Which of 10 crystals of four elements has a Debye temperature of 189.52 K, to within 10.00 K? Each candidate is calculated in turn with PET-OMAD-S in UPET 0.3.1.

For reference, the table below lists the mean nearest-neighbour distance of every candidate from previous calculations.

```
candidate           mean nearest-neighbour distance (Å)
InCu3Rh2O6 (C2/m)                                1.8856
MgPb4Te2Se3 (R3m)                                3.0239
Ta3Nb3P2N4 (P1)                                  2.2609
YAl2InAs4 (P4/mmm)                               2.7282
InCuAgSn (Pm)                                    2.7010
Ge6Te2Se3S (Pm)                                  2.6755
NaLi4Ag3S4 (P-43m)                               2.5604
In3Ag3Te5Se (Cm)                                 2.8603
CsKPdCl4 (Imma)                                  2.5827
Sc3ZrB2C4 (Amm2)                                 1.7786
```

Candidates are picked using a trend seen in earlier results for crystals of four elements, where a larger mean nearest-neighbour distance mostly goes with a lower Debye temperature.

1. First, Sc3ZrB2C4 is calculated: 618.89 K.
2. This is too high, so a crystal with a larger mean nearest-neighbour distance is tried next: MgPb4Te2Se3, whose mean nearest-neighbour distance is 3.0239 Å. It gives 185.97 K.

The search is complete after two runs, as this is the crystal sought.